# Finding the strain along [001] under uniaxial stress that gives Si3Ge4Sn (P-4m2) a chosen uniaxial stress

For Si3Ge4Sn (P-4m2) I look for the strain along [001] under uniaxial stress at which the uniaxial stress comes to 1.4 GPa, within 0.1 GPa, using PET-MAD-S 1.6 calculations in UPET. Keep in mind that the only settings I am able to compute are -1.6, -0.8, +0.8 and +1.6 %.

I begin at +0.8 %, which gives 0.7 GPa. Since the value is too low and more stretching needs more tensile stress, I shift to +1.6 %. The result there is 1.4 GPa. This is near enough to 1.4 GPa, and the search is finished.